# Which of the films with (10-10) faces has the wanted surface energy

Task: among 14 films with (10-10) faces, identify one whose surface energy is 1.053 J/m² to within 0.100 J/m². The surface energy is obtained with r2SCAN calculations in VASP, one crystal at a time.

From earlier calculations, the mean nearest-neighbour distances of the candidates are as follows.

| candidate | crystal structure | film | mean nearest-neighbour distance (Å) |
|---|---|---|---|
| MgAl2AgAu2(10-10) | P-3m1 | 11.6 Å | 2.64 |
| LaInPt(10-10) | P-62m | 6.6 Å | 2.88 |
| Nb6C5N(10-10) | P-31m | 9.2 Å | 2.14 |
| ZrTi2N3(10-10) | P-3m1 | 5.3 Å | 1.95 |
| Sc2CO(10-10) | R-3m | 3.7 Å | 2.09 |
| Ta2NbP3(10-10) | P-62m | 9.9 Å | 2.49 |
| HfTi2CN2(10-10) | P-3m1 | 8.0 Å | 2.03 |
| NiRuSi(10-10) | P-62m | 11.5 Å | 2.37 |
| CoCuSn2(10-10) | P-3m1 | 10.3 Å | 2.54 |
| PtSn(10-10) | NiAs type | 3.6 Å | 2.65 |
| Hf2TiC3(10-10) | P-3m1 | 5.5 Å | 2.07 |
| Al5Mo(10-10) | P6_322 | 12.7 Å | 2.68 |
| MgS(10-10) | P6_3mc | 6.9 Å | 2.38 |
| InAg3(10-10) | P-3m1 | 7.8 Å | 2.86 |

Among films with (10-10) faces, a larger mean nearest-neighbour distance has mostly gone with a lower surface energy in earlier results, and we use this to choose.

Candidate 1 is Hf2TiC3(10-10), with a surface energy of 4.024 J/m².

Too high, so LaInPt(10-10) is tried next, with its larger mean nearest-neighbour distance of 2.88 Å. Result: 1.148 J/m².

That matches the target within the tolerance, and the search is complete after two runs.